We look for a crystal with a minimum direct gap of 0.464 eV, give or take 0.040 eV, among 9 crystals of space group R-3m. Each candidate is calculated in turn with rVV10 in VASP. The table below gives the formation energy for each candidate, taken from earlier calculations.

```
candidate,formation energy (eV/atom)
Sc2SnTe4,-0.87
BaI2,-2.07
GeBi2Te4,-0.19
ZrGeN2,-0.68
Sc2GeTe4,-0.82
Bi2TeSe2,-0.30
Sc2Te2Se,-1.30
GeSnSb4S8,-0.39
MgZn3O4,-1.83
```

In crystals of space group R-3m, as earlier results show, the minimum direct gap mostly decreases as the formation energy becomes higher. This served as our guide in the search. Our first candidate, MgZn3O4, gives a minimum direct gap of 1.332 eV. The result is above the target. We therefore pick Sc2Te2Se, whose formation energy is higher at -1.30 eV/atom, and obtain 0.944 eV. A straight-line estimate through the latest two results gives a formation energy of about -0.64 eV/atom. Of the candidates not yet calculated, ZrGeN2 lies nearest, at -0.68 eV/atom, and yields 1.196 eV. The result for ZrGeN2 moved away from the target, against the rule of thumb, so the formation energy is not all that counts. We continue the search. Since the value is too high, the next choice is GeBi2Te4, with a higher formation energy of -0.19 eV/atom. Its result is 0.492 eV. This is within the tolerance of the target value, so this crystal is the one we wanted and no further candidates need to be checked.